At which share of In replaced by Zr does the bulk modulus of InN (rock salt) reach 252 GPa, within 5 GPa? This is answered by calculations with PBE in the unnamed code. Within this protocol, a run can be made at each of 0, 25, 50, 75 and 100 %, and at no setting outside this list.

The first run, at 50 %, gives 185 GPa. The result falls short of the target. With only one run the direction is unclear, so 0 % is tried as a second point and gives 159 GPa. The last step went the wrong way, so the next run is at 75 %, on the other side. It gives 208 GPa. The last step was not yet far enough. The next setting, 100 %, lies beyond it and gives 251 GPa. This value satisfies the tolerance, so the protocol stops at this point.